For WGeO4 (Pnna), the band gap should come to 2.42 eV, within 0.02 eV, and the task is to find the biaxial strain in the (010) plane that does this. Calculations are made with HSE06@PBE in GPAW. All structures had first been relaxed using r2SCAN. The calculations can be set up at -1, -0.5, 0, +0.5 and +1 %, and at no other settings.

I start at 0 %, which gives 2.35 eV. The result lies below the target, and the direction is not yet known. A run at +1 % gives 2.51 eV. From the last two runs, a linear estimate gives +0.44 %. The closest setting available is +0.5 %, and it gives 2.43 eV. The target of 2.42 eV is now met within the tolerance, so the search ends after three runs.